We have 16 crystals that contain zinc to choose from. We want one with a shear modulus of 99 GPa, give or take 2 GPa. Each candidate is calculated in turn with PET-OMat-S in UPET 0.3.1.

First, the volume per atom of every candidate. Earlier calculations give these values:

| candidate | structure | volume per atom (Å³) |
|---|---|---|
| Li2Zn2AsP | R3m | 16.809 |
| MgZn3Te2SeS | Pm | 26.487 |
| ZnHgSeS | P4/mmm | 20.760 |
| Y3ZnTlAsP3 | R3m | 31.007 |
| Li4Zn4As3P | P-43m | 17.216 |
| ZnCdSeS | Pmm2 | 24.775 |
| HgZnTe2 | P-4m2 | 33.059 |
| Mg3ZnSi2Ge2N8 | P1 | 11.363 |
| MgZnHgTe3 | P3m1 | 33.627 |
| ZnCuSeS | P3m1 | 20.471 |
| ZnSbS | Pnma | 26.195 |
| MgZnCd2TeS3 | P1 | 26.052 |
| Nb2ZnCdO7 | C2 | 15.167 |
| Li4Zn4AsP3 | P-43m | 16.280 |
| LaZn3SiPb | P6_3/mmc | 21.821 |
| Mg2Zn4SeS5 | P3m1 | 21.732 |

Earlier results for crystals that contain zinc show that those with a larger volume per atom mostly have a lower shear modulus. We use this to guide the choice.

1. First up is Y3ZnTlAsP3, with a shear modulus of 11 GPa.
2. We are below the target. So we look for a smaller volume per atom. Nb2ZnCdO7, at 15.167 Å³, gives 20 GPa.
3. Too low. The next candidate should have a smaller volume per atom. We choose Mg3ZnSi2Ge2N8, whose volume per atom is 11.363 Å³, and get 98 GPa.

So the search ends here, after three runs. This is the crystal we wanted.